Which pressure gives Mg5ZnO6 (Cmmm) a lattice parameter a of 4.1873 Å, within 0.0060 Å? This is determined with rigid-ion Morse in LAMMPS 22 Jul 2025. The settings open to calculation are 0, 4, 8 and 12 GPa, and no others.

At 12 GPa the result is 4.1444 Å. The current value is too low. It is known that pressure usually shortens the lattice parameters. The next setting is therefore 4 GPa, giving 4.1975 Å. The target is enclosed by the runs at 4 GPa and 12 GPa. The run at 8 GPa yields 4.1696 Å. The search ends without a match. The results for 4 GPa and 8 GPa, which are neighbours, bracket 4.1873 Å, yet both fall outside the tolerance. The closest is 4 GPa at 4.1975 Å, and linear interpolation puts the target near 5.5 GPa.